**A search through crystals that contain arsenic for a given Young's modulus**

Among 10 crystals that contain arsenic, the search looks for one whose Young's modulus comes to 83.1 GPa, give or take 3.0 GPa, calculating candidates one by one with PET-MAD-S 1.6 in UPET 0.3.1. What earlier calculations tell us about the volume per atom of the candidates is summarised in this table.

```
candidate,structure,volume per atom (Å³)
AlIn2SbAs2,Imm2,28.62
BeGeAsP,I2_12_12_1,18.71
Ga4In6Sb3AsP6,Pm,26.36
Ag3Bi2AsSe6,P-3m1,23.73
Ga2In2AsN3,Pmm2,15.87
Al2GaSbAs2,I-4m2,25.01
Ba4Cu4SbAsP2,Imm2,25.27
Ga4AsP3,P-43m,20.85
InBBiAs,R3m,24.56
Al10Sb5As4P,P1,25.79
```

Among crystals that contain arsenic, the volume per atom and the Young's modulus tend to move in opposite directions in earlier results, so a larger volume per atom points to a lower Young's modulus. This helps decide where to look. The calculation begins with AlIn2SbAs2 and returns 66.8 GPa. The value lies below the target. A smaller volume per atom is needed, and Ga4In6Sb3AsP6, with 26.36 Å³, gives 76.9 GPa. Following a straight line through the last two points leads to a volume per atom of about 24.97 Å³. The best match left is Al2GaSbAs2, with 25.01 Å³, and the calculation returns 87.9 GPa. On a linear estimate from the last two results, the target lies at a volume per atom near 25.60 Å³. Al10Sb5As4P, with 25.79 Å³, is the closest of the remaining crystals and gives 85.1 GPa. That is within the tolerance, so this crystal is the one the search was looking for, found after four runs.